Exercise: at which share of Mo replaced by W does the lattice parameter b of NbMo3Se8 (Pmm2) reach 12.9129 Å, within 0.0040 Å? We answer this with calculations using r2SCAN+D3(BJ) in GPAW 26.7.0. A calculation is possible at 0, 33.3, 66.7 and 100 %, but at no other setting.

We start at 33.3 %. The result is 12.8505 Å. The value falls short of the target. A second point is needed to see the trend. At 100 % we get 12.9149 Å. The target of 12.9129 Å is reached within the tolerance. The search ends after two runs.